We look for the biaxial strain in the (110) plane at which the maximum zone-centre phonon frequency without LO shift of AlP (zinc blende) reaches 450 cm⁻¹, within 2 cm⁻¹, and answer this with PBE calculations in GPAW. We restrict the search to -2.4, -1.2, 0, +1.2 and +2.4 %, since the setup allows runs at these settings only.

We start at 0 % and get 428 cm⁻¹. Too low so far. To learn which way to go, we add a run at +1.2 %, which gives 421 cm⁻¹. A straight line through the last two runs reaches the target at about -3.8 %. The nearest available setting is -2.4 %, and it gives 449 cm⁻¹. The search ends here: -2.4 % gives 449 cm⁻¹, which meets the target.